# On the biaxial strain in its plane required for a chosen film height in ZrSeS (single layer)

For ZrSeS (single layer), we seek the biaxial strain in its plane that yields a film height of 2.956 Å to within 0.005 Å, by means of PBEsol calculations in GPAW 26.7.0. No settings other than 0, +1, +2 and +3 % were included in the calculations.

The search begins at 0 %, where the value is 3.025 Å. With the extreme setting yielding an excessive value in the first run, the remaining candidates all lie on a single side. The subsequent calculation at +1 % returns 2.990 Å.

A linear estimate from the two latest runs gives approximately +2.0 %. Running at the nearest available setting, +2 %, yields 2.955 Å. The target is reproduced within the tolerance, and the search terminates at this point.